Which of 12 crystals that contain hafnium has a mean nearest-neighbour distance of 3.061 Å, within 0.020 Å? Candidates were calculated one at a time with r2SCAN in VASP 6.6.1. For all candidates the mean atomic mass was known in advance:

```
candidate,structure,mean atomic mass (u)
Hf2Cd,I4/mmm,156
HfTi2MoC4,C2/m,52
HfNb3O8,Immm,49
HfTi2NbO8,Cm,41
ZrHf5N6,P-6m2,89
HfTaWN3,P3m1,98
Hf3Ni2Si3,Cmcm,92
HfVWC3,P3m1,75
Hf2NbVN4,P-6m2,70
HfVO4,P-4m2,49
Hf3TiN4,P2_1/m,80
Zr2HfTiSi4,P2_1,65
```

Earlier results for crystals that contain hafnium showed that those with a higher mean atomic mass mostly had a larger mean nearest-neighbour distance. This guided the choice of candidates. The calculation for HfVWC3, taken first, gave 2.164 Å. Being too low, the result pointed to a higher mean atomic mass. Hf2Cd (156 u) was calculated next and gave 3.058 Å. This was the crystal that was sought, and the search stopped after two runs.